Screening of crystals that contain lanthanum for a chosen formation energy

This section looks among 12 crystals that contain lanthanum for one whose formation energy lies within 0.1000 eV/atom of -0.8600 eV/atom. Each candidate was calculated in turn with PBEsol in VASP. Earlier calculations provide the following values of the volume per atom for the candidates.

| candidate | volume per atom (Å³) |
|---|---|
| LaPt3 (Cu3Au type) | 18.1 |
| LaRu2P2 (I4/mmm) | 17.1 |
| LaAl2Ag (P4/nmm) | 21.0 |
| LaAsTe (Pnma) | 27.5 |
| CsLaTa2O6 (Fm-3m) | 13.4 |
| La2Al2InSb (Imm2) | 26.2 |
| La2ZnSi (Amm2) | 25.3 |
| Ca2LaTaN4 (I-4m2) | 14.1 |
| La2YTaO7 (Cmmm) | 14.4 |
| LaYGa2O6 (P4/mmm) | 11.2 |
| La2V2O7 (Fd-3m) | 12.3 |
| LaIn3Si2 (P6/mmm) | 23.5 |

Earlier results for crystals that contain lanthanum show that those with a larger volume per atom mostly have a higher formation energy, and I used this to guide the choice.

1. I began with LaIn3Si2, which gave -0.0135 eV/atom.
2. As the result was above the target, the next candidate needed a smaller volume per atom. LaPt3, with 18.1 Å³, gave -0.8122 eV/atom.

This crystal is the one that was sought, and the search ended after two runs.